**Choice of a crystal with a prescribed longitudinal speed of sound from crystals that contain molybdenum**

To find which of 15 crystals that contain molybdenum has a longitudinal speed of sound of 5.782 km/s within 0.080 km/s, I calculated the candidates one by one using CP2K 2026.2 at the PBE level. The mean nearest-neighbour distance of each candidate is known from earlier calculations and is listed in the following table.

```json
[
  {"candidate": "AlOs2Mo", "structure": "Heusler", "mean nearest-neighbour distance (Å)": 2.66},
  {"candidate": "W2MoO9", "structure": "Cmmm", "mean nearest-neighbour distance (Å)": 1.91},
  {"candidate": "NiMo3", "structure": "Cu3Au type", "mean nearest-neighbour distance (Å)": 2.74},
  {"candidate": "PtIrWMo", "structure": "Pmm2", "mean nearest-neighbour distance (Å)": 2.75},
  {"candidate": "ReMoO6", "structure": "P4mm", "mean nearest-neighbour distance (Å)": 1.83},
  {"candidate": "WMo", "structure": "CsCl type", "mean nearest-neighbour distance (Å)": 2.75},
  {"candidate": "WMo3", "structure": "P4/mmm", "mean nearest-neighbour distance (Å)": 2.74},
  {"candidate": "AlRu2Mo", "structure": "Heusler", "mean nearest-neighbour distance (Å)": 2.65},
  {"candidate": "TiMo", "structure": "Cmmm", "mean nearest-neighbour distance (Å)": 2.68},
  {"candidate": "WMoSiC", "structure": "P3m1", "mean nearest-neighbour distance (Å)": 2.29},
  {"candidate": "PtMo3", "structure": "Cu3Au type", "mean nearest-neighbour distance (Å)": 2.81},
  {"candidate": "TaNbMo2", "structure": "Pmmm", "mean nearest-neighbour distance (Å)": 2.78},
  {"candidate": "TiMo3", "structure": "Pm-3n", "mean nearest-neighbour distance (Å)": 2.60},
  {"candidate": "MoSi2", "structure": "P6_222", "mean nearest-neighbour distance (Å)": 2.57},
  {"candidate": "NbRuMo2", "structure": "Heusler", "mean nearest-neighbour distance (Å)": 2.74}
]
```

In earlier results for crystals that contain molybdenum, those with a larger mean nearest-neighbour distance mostly had a lower longitudinal speed of sound. I relied on this when choosing the next candidate.

A first calculation for WMo gave 5.659 km/s. To bring the value up, I chose TiMo, whose mean nearest-neighbour distance is smaller at 2.68 Å. Its result was 5.593 km/s. Against expectation, TiMo moved the value away from the target, and the mean nearest-neighbour distance is therefore not the whole story. As the result was below the target, the next candidate needed a smaller mean nearest-neighbour distance. TiMo3, with 2.60 Å, gave 5.859 km/s. That places the crystal within the tolerance, and the search among the candidates ended there.